A search of crystals of four elements for a chosen minimum direct gap

Calculations with B3LYP in the unnamed plane-wave code are used, one candidate at a time, to find which of 11 crystals of four elements reaches a minimum direct gap of 5.553 eV, allowing 0.200 eV. All structures were first relaxed with PBEsol, and the properties were then calculated on those geometries.

Already known for all of them, the mean atomic mass is shown in the following table.

```
candidate,mean atomic mass (u)
Li2BiAsO6 (R3),39.4
YSc3InN5 (I4mm),40.9
YScGaN3 (P3m1),40.9
K4HfCO6 (Imm2),36.9
K4TiCO6 (C2),26.0
Zn2Cd2SeS3 (P3m1),66.3
SrZrAl2O6 (R32),32.9
Sc2AlGaN4 (Cm),30.3
ZrHfTi2O8 (C222),41.1
ZnPb3Te2Se2 (R3m),137.5
YScAlN3 (P3m1),33.8
```

Among crystals of four elements, a higher mean atomic mass has generally gone together with a smaller minimum direct gap in earlier results, which helps to decide which candidate to try. The calculation for YScAlN3, the first candidate, yields a minimum direct gap of 3.037 eV. That is too low, so a crystal with a lower mean atomic mass is chosen next: Sc2AlGaN4, whose mean atomic mass is 30.3 u. It gives 3.106 eV. As the result is too low, the search moves to a lower mean atomic mass and takes K4TiCO6 (26.0 u), which comes out at 5.670 eV. The value is close enough to the target of 5.553 eV, so the search ends with this crystal.